Screening crystals that contain tantalum for a target maximum zone-centre phonon frequency without LO shift

Problem: find a crystal among 11 crystals that contain tantalum with a maximum zone-centre phonon frequency without LO shift of 887.5 cm⁻¹, within 30.0 cm⁻¹. Method: calculate the maximum zone-centre phonon frequency without LO shift with MACE-MPA-0 in MACE, candidate by candidate.

The following table gives the known mean atomic mass for each candidate.

| candidate | mean atomic mass (u) |
|---|---|
| ZrTaZnPd (P4mm) | 111 |
| LiTaSe3 (R3c) | 85 |
| Y2TaPO8 (Cm) | 43 |
| HfTa3Si4 (Pm) | 104 |
| Na2TaNbO6 (P4/m) | 42 |
| YTaZnRe (F-43m) | 130 |
| Ta2RuCN2 (Cm) | 84 |
| TaW3Si8 (I4/mmm) | 80 |
| LaTaCoAu (Amm2) | 144 |
| NaTaO3 (R3c) | 50 |
| Zr2Ta3C5 (C2/m) | 79 |

Among crystals that contain tantalum, a higher mean atomic mass mostly goes with a lower maximum zone-centre phonon frequency without LO shift, according to earlier results. We use this to choose the next candidate.

1. The first candidate is YTaZnRe, with a maximum zone-centre phonon frequency without LO shift of 184.9 cm⁻¹.
2. The value falls short of the target, which points to a crystal with a lower mean atomic mass. Y2TaPO8 has 43 u, and its calculation gives 890.0 cm⁻¹.

Since this result lies within the tolerance, this crystal is the one sought.